### Finding the pressure that gives ZnTe (wurtzite) the wanted density

For ZnTe (wurtzite), we search for the pressure that gives a density of 6.2 g/cm³, with a tolerance of 0.1 g/cm³. The calculations use Stillinger-Weber in LAMMPS. Calculations are limited to this set: 0, 2, 4 and 6 GPa.

Our starting point is 0 GPa, with a result of 5.6 g/cm³. It helps to remember that pressure raises the density. Our value is too low, so 4 GPa is the next setting on the right side, and it gives 6.0 g/cm³. Fitting a straight line to the last two points gives about 6.0 GPa. The closest setting we can use is 6 GPa, with a result of 6.2 g/cm³. That falls within the tolerance, so the search is finished.